We want to find the share of Pd replaced by Ni at which FePd (R-3m) has a lattice parameter a of 2.653 Å, give or take 0.002 Å. To find it, we run PBEsol calculations in GPAW. The available settings are limited to 0, 6.25, 12.5 and 25 %.

At 0 %, the first calculation yields 2.675 Å. The first run already used a setting at one end of the range, and its result came out too high. That leaves only the settings on one side, so the next run uses 12.5 %, which gives 2.652 Å. That is within the tolerance, so the search ends here. An interpolation between the runs puts exactly 2.653 Å at about 11.96 %.